On the strain along [110] under uniaxial stress required for a given density of Hf2SiSnO8 (I-4m2)

Calculations with PBE, performed in the unnamed plane-wave code, are used to determine the strain along [110] under uniaxial stress at which Hf2SiSnO8 (I-4m2) attains a density of 7.13 g/cm³, to within 0.01 g/cm³. The set of settings at which calculations were possible is limited to -2.4, -1.2, 0, +1.2 and +2.4 %.

A first run is made at −2.4 %, giving 7.17 g/cm³. The search has so far produced a value that is too high. As stretching a crystal usually lowers its density, the next run is made at 0 %, which returns 7.13 g/cm³. The target is thus reached within the tolerance, and the search ends here.